Finding the thickness of a film with (10-10) faces that gives WMo2 (CdI2 type) a set density of states near the Fermi level

At which thickness of a film with (10-10) faces does WMo2 (CdI2 type) reach a density of states near the Fermi level of 0.690 states/eV per atom, within 0.020 states/eV per atom? LDA calculations in the unnamed code answer this. Runs are possible only at 3.8, 7.6, 11.5 and 15.3 Å.

The run at 15.3 Å comes out at 0.632 states/eV per atom.

With the extreme setting the value is too low, which leaves settings on one side only. 11.5 Å comes next and gives 0.691 states/eV per atom. This matches 0.690 states/eV per atom within the tolerance. The search ends after two runs.